For 9 films with (100) faces, the aim is to find one with an ionisation energy of 5.47 eV (tolerance 0.04 eV). The ionisation energy was obtained one candidate at a time, using LDA in VASP. Geometries were taken from a previous relaxation with r2SCAN. Values of band gap known from earlier calculations are listed below for each candidate:

```
candidate	crystal structure	film	band gap (eV)
ZrS2(100)	Pca2_1	9.6 Å	1.18
ScIn2N3(100)	Cmc2_1	5.3 Å	0.73
Ag2S3(100)	Fdd2	12.0 Å	0.95
YOF(100)	P4/nmm	7.6 Å	3.97
In2CuAsSe2(100)	I-4m2	8.4 Å	0.24
SiGe(100)	Iba2	6.8 Å, H-capped	0.60
Cd5Te4Se(100)	I-4m2	9.1 Å	1.18
CO2(100)	P4_12_12	8.1 Å	4.69
In3SbAsP(100)	Imm2	8.7 Å	0.53
```

The choice was guided by a trend seen in earlier results for films with (100) faces: a larger band gap mostly comes with a higher ionisation energy. The search begins with Ag2S3(100). Its ionisation energy comes out as 5.64 eV. As the result is above the target, ScIn2N3(100) was chosen next for its smaller band gap (0.73 eV). This gives 5.45 eV. This crystal meets the tolerance and is the one that was looked for.